Using PET-OMAD-S in UPET 0.3.1, we calculate the lattice thermal conductivity at 300 K of 9 crystals of space group I-4m2 that contain phosphorus one after another until one reaches 18.11 W/(m K) within 1.00 W/(m K).

Earlier calculations provide the Debye temperature for every candidate, as the following table shows.

```
candidate  elastic Debye temperature (K)
Al2InAsP2                         356.82
B3PN2                            1392.90
In2BP3                            348.68
Al2GaAs2P                         372.73
AlGa2P3                           427.56
Ga2InP3                           342.14
Al3As2P                           398.57
AlIn2SbP2                         243.75
AlGa2SbP2                         338.33
```

The choice follows a trend from earlier results for crystals of space group I-4m2 that contain phosphorus: those with a higher Debye temperature mostly show a higher lattice thermal conductivity at 300 K. The first candidate, B3PN2, gives 199.43 W/(m K). Since the result is too high, the next candidate has a lower Debye temperature. For AlGa2SbP2 (338.33 K), we obtain 17.87 W/(m K). This crystal is the one sought, and the search ends.